Using PBEsol in Quantum ESPRESSO 7.5, we searched for the biaxial strain in the (11-20) plane at which the volume per atom of NaMoO2 (R-3m) equalled 10.360 Å³ within 0.020 Å³. Calculations were limited to the settings -0.75, 0, +0.75 and +1.5 %.

We began at 0 % and obtained 10.181 Å³. The result so far was too low. Since stretching a crystal usually gives it more volume, the next run used +1.5 %, which gave 10.405 Å³.

The target lay between the results at 0 % and +1.5 %, so the next run was made at +0.75 %, between the two. It gave 10.291 Å³. The settings +0.75 % and +1.5 % were neighbours, and the target of 10.360 Å³ lay between their results. Neither result fell within the tolerance, so the search ended without a match. The closer of the two was +1.5 %, with 10.405 Å³. A straight line between the two results reached the target at about +1.20 %.